Which of 9 crystals of space group P3m1 that contain arsenic has a maximum zone-centre phonon frequency without LO shift of 365 cm⁻¹, within 10 cm⁻¹? We compute the maximum zone-centre phonon frequency without LO shift one candidate at a time with PET-OMat-S in UPET 0.3.1.

Listed below is the mean atomic mass of each candidate, already known:

```
candidate,mean atomic mass (u)
Al3Ga3BiAs5,73
Al4In2As5P,62
GaB5As3P3,37
Al3AsPN,33
In3AsPN,77
Al4Sb3As,69
Ga2SbAs,84
Ga3AsPN,55
Al2BSbAs2,56
```

Earlier results show that, for crystals of space group P3m1 that contain arsenic, the maximum zone-centre phonon frequency without LO shift is mostly lower when the mean atomic mass is higher. This guides which candidate comes next.

We start with Al4Sb3As, which gives 345 cm⁻¹. Since the value is too low, we pick Al4In2As5P with its lower mean atomic mass (62 u) and obtain 356 cm⁻¹. The target, 365 cm⁻¹, is met within tolerance, so the search ends with this crystal after two runs.